Here is how I searched the 12 films with (001) faces for one with an ionisation energy of 6.26 eV, to within 0.07 eV. Each ionisation energy was calculated separately with LDA in Quantum ESPRESSO 7.5. Before these calculations, the structures were relaxed with PBE. Earlier calculations give the band gap for every candidate, and I have collected these in the following table.

```
candidate      crystal structure                     film  band gap (eV)
Si4Ge(001)                  C2/m          8.3 Å, H-capped            1.4
Ta3N5(001)                  Cmcm                   15.5 Å            1.1
YN(001)                rock salt                    4.9 Å            0.6
Zr5Se2O8(001)                  –  14 Å, Se at the surface            1.6
PbTe(001)              rock salt                   13.1 Å            1.0
CO2(001)                P4_12_12                   12.7 Å            5.5
KF(001)                        –   14 Å, K at the surface            5.3
Rb2K3F5(001)                   –  14 Å, Rb at the surface            4.9
K3Ag2F5(001)                   –  14 Å, Ag at the surface            1.5
Li2CO3(001)                 C2/c                    5.8 Å            5.0
PbSeO3(001)               P2_1/m                   19.2 Å            3.0
PbSe(001)              rock salt                   18.6 Å            0.8
```

In earlier results for films with (001) faces, the ones with a larger band gap mostly have a higher ionisation energy too, so I picked candidates with that in mind.

For YN(001), the first one I calculated, the result was 3.27 eV. The value fell short, so I went on to Rb2K3F5(001), whose band gap of 4.9 eV is larger. It came out at 5.81 eV. Since the result was below the target, I moved to CO2(001), with a larger band gap of 5.5 eV, and got 9.44 eV. From a straight line through the last two results I estimated a band gap of about 5.0 eV, and Li2CO3(001), at 5.0 eV, was the closest one still untried. Its result was 6.29 eV. This is therefore the crystal the search was meant to find, reached after four runs.